## Finding the pressure that gives NaAuC2N2 (R-3) a chosen lattice parameter a

At which pressure does the lattice parameter a of NaAuC2N2 (R-3) reach 6.3037 Å, within 0.0400 Å? Calculations with SevenNet-l3i5 in SevenNet 0.13.0 answer the question. Calculations are available only at 0, 2.5, 5, 7.5 and 10 GPa.

The search begins at 0 GPa, which gives 6.6578 Å. So far the value is too high. It is known that pressure usually shortens the lattice parameters, and this points to 2.5 GPa as the next setting. The calculation there gives 6.2791 Å. That is close enough to the target of 6.3037 Å, and the search stops here. To hit exactly 6.3037 Å, interpolation between the runs suggests a setting of about 2.34 GPa.